The question here is at which share of S replaced by Se the Debye temperature of GeS (R3m) reaches 255.79 K, within 3.00 K. We answer it with rev-vdW-DF2 calculations in CP2K 2026.2. The list of possible settings is short: 0, 25, 50 and 100 %. Nothing outside that list can be run.

Starting at 25 %, we get 286.30 K.
The result is too high, and we need a second point to know which way to move. At 50 % we get 272.81 K.
If we draw a straight line through the last two points, it hits the target near 82 %. So we run at 100 %, the closest available setting, and get 253.73 K.
That is within the tolerance of the target, so the search ends here.

The table below lists every run from this section, in the order we ran them.

```
share replaced (%)  elastic Debye temperature (K)
25                                         286.30
50                                         272.81
100                                        253.73
```